At which biaxial strain in the (10-10) plane does the volume per atom of TaCuN2 (R-3m) reach 12.58 Å³, within 0.03 Å³? We answer this with r2SCAN calculations in VASP. The available settings are -1.6, -0.8, 0, +0.8 and +1.6 %. Runs at any other setting are not possible.

We start at 0 %. The result is 12.43 Å³. The last run gives a value that is too low. The next setting follows from the fact that stretching a crystal usually gives it more volume. It is +0.8 %, and it gives 12.57 Å³. It is within the tolerance. So two runs were enough to reach the target.